Progress on adjusting biaxial strain in the (001) plane to bring the volume per atom of NaCuO (I4/mmm) to a target value

At which biaxial strain in the (001) plane does NaCuO (I4/mmm) reach a volume per atom of 15.25 Å³, within 0.04 Å³? We settle this with SevenNet-0 calculations done in SevenNet 0.13.0. We can run the calculation at -3.6, -2.4, -1.2 and 0 %, but not at settings between these values.

Our first calculation was done at −2.4 %. It gives 15.00 Å³.
Our current value was too low. Physics helps here: stretching a crystal usually gives it more volume. That fixes the side of the next setting, −1.2 %, and the run there gave 15.25 Å³.
That meets the target of 15.25 Å³ within the tolerance, which ends the search after two runs.